At which biaxial strain in the (110) plane does the volume per atom of Fe6CoPt (P4/mmm) equal 11.60 Å³, within 0.02 Å³? EAM calculations in LAMMPS 22 Jul 2025 are used to answer this. Runs are available at -3, -1.5, 0, +1.5 and +3 % and at no intermediate or further settings.

Starting at 0 %, the calculated value is 11.50 Å³. Because stretching a crystal usually gives it more volume, a value that is too low indicates which side to search. The next setting was +3 %, and the result was 11.72 Å³. A straight line through the last two runs reaches the target at about +1.4 %. The nearest available setting is +1.5 %, which gives 11.61 Å³. The result is within the tolerance, which ends the search. In total, three runs were needed.